**Volume per atom among crystals of space group Pm**

We looked for a crystal among 8 crystals of space group Pm whose volume per atom is 13.0 Å³, with a tolerance of 0.1 Å³. Each candidate was calculated in turn with PBE in VASP 6.6.1.

We already have the mean atomic mass for all candidates. It is given in the following table.

| candidate | mean atomic mass (u) |
|---|---|
| Al3As3N8 | 29.84 |
| B5Sb3As8 | 63.67 |
| CoPtRu2Si4 | 71.06 |
| LiZnAl4Fe2Ni4 | 43.89 |
| HfTi2NbO8 | 41.26 |
| Co3Ni5Si3Ge5 | 57.35 |
| Co2PdRuGe4 | 76.98 |
| Pt2Ir2Si3Ge | 116.44 |

Our choice was guided by earlier results for crystals of space group Pm, where those with a higher mean atomic mass mostly also have a larger volume per atom.

For B5Sb3As8, our first candidate, we get a volume per atom of 21.5 Å³. This is higher than we want, so we went to Al3As3N8, whose mean atomic mass of 29.84 u is lower. We get 12.1 Å³. A straight line through the last two results puts the target at a mean atomic mass of about 33.08 u. Of the candidates left, HfTi2NbO8 comes nearest (41.26 u), and it gives 11.6 Å³. With HfTi2NbO8 the value moved the wrong way, even though the rule of thumb said otherwise. The mean atomic mass alone does not settle it, so we went on. Since the value is too low, a crystal with a higher mean atomic mass is chosen next. This is Co3Ni5Si3Ge5, with 57.35 u, and it gives 13.0 Å³. Since this is within the tolerance of the target, we can stop here.